Let us ask at what biaxial strain in the (001) plane the band gap of AlInAs2 (P-4m2) equals 0.693 eV, allowing a tolerance of 0.004 eV. The answer comes from calculations with TPSS, made in VASP. A word on the structures: they were relaxed with PBE before the calculations reported here. We are restricted to the settings -1, 0, +1 and +2 %, since these are the only ones for which calculations can be run.

At +1 %, the starting point, the result is 0.637 eV. That lies below the target, but from one point we cannot yet tell the direction. A second run at -1 % gives 0.692 eV. The target of 0.693 eV is thus met within the tolerance, and the search ends.